Aim of this series: pick out, from 9 crystals that contain gallium, a crystal with a bulk modulus of 49.7 GPa within 5.0 GPa, calculating one candidate at a time with SevenNet-l3i5 in SevenNet.

The formation energy of each candidate was already known from earlier calculations:

| candidate | formation energy (eV/atom) |
|---|---|
| Y3GaCu4O8 (C2/m) | -2.0617 |
| Ga4Bi3As (Amm2) | -0.0238 |
| AlGaSnO5 (P2/m) | -2.1135 |
| YAl2GaN4 (P2/m) | -0.9161 |
| Al3GaS6 (R-3) | -0.8959 |
| Ga3SbAs2 (P3m1) | -0.2566 |
| GdGa3O6 (R3) | -2.1760 |
| ScGaInN3 (P3m1) | -0.5199 |
| ScGaIn2O6 (P-6m2) | -2.0974 |

Among crystals that contain gallium, a higher formation energy had mostly gone with a lower bulk modulus in earlier results. The search was steered by this.

1. Started with Al3GaS6, which gave 70.3 GPa.
2. Result too high. Moved to a higher formation energy with ScGaInN3 (-0.5199 eV/atom): 184.8 GPa.
3. Contrary to the guide, ScGaInN3 gave a result further from the target, which showed that the formation energy was not all that counted. Search continued. Since the value was too high, the next candidate needed a higher formation energy. Ga4Bi3As, at -0.0238 eV/atom, was run and gave 33.8 GPa.
4. Linear estimate from the last two results: target at a formation energy of about -0.0760 eV/atom. Closest remaining candidate was Ga3SbAs2 (-0.2566 eV/atom). Result: 52.4 GPa.

That matched the target of 49.7 GPa within the tolerance, and the search among crystals stopped here.